Search among 13 crystals of space group P-4m2 for one with a maximum zone-centre phonon frequency without LO shift of 164 cm⁻¹, with a tolerance of 20 cm⁻¹. The maximum zone-centre phonon frequency without LO shift of each candidate is calculated in turn, with LDA in VASP 6.6.1. From earlier runs, the bulk modulus of each candidate is as follows.

| candidate | bulk modulus (GPa) |
|---|---|
| GaInAs2 | 66.21 |
| Al2SbAs | 64.36 |
| MgHgSe2 | 53.40 |
| SiPbS4 | 36.61 |
| Si3C | 132.56 |
| ZnCdTe2 | 50.14 |
| In2SbAs | 52.07 |
| InAgSe2 | 60.87 |
| AlGaIn2Sb4 | 51.16 |
| ZnHgSe2 | 63.69 |
| B2AsN | 216.72 |
| Al2PN | 129.54 |
| CsKCdSe2 | 30.32 |

Among crystals of space group P-4m2, a higher bulk modulus has mostly gone with a higher maximum zone-centre phonon frequency without LO shift in earlier results, so the choice is made with that in mind. First candidate: InAgSe2, with a maximum zone-centre phonon frequency without LO shift of 208 cm⁻¹. Above target, so the next pick is AlGaIn2Sb4, whose bulk modulus, 51.16 GPa, is lower. Result: 317 cm⁻¹. AlGaIn2Sb4 moves the value away from the target, contrary to the rule of thumb. The bulk modulus alone does not decide the outcome, so the search continues. With the value too high, CsKCdSe2 comes next for its lower bulk modulus of 30.32 GPa, and it gives 156 cm⁻¹. That matches the target within tolerance, and the search ends with this crystal.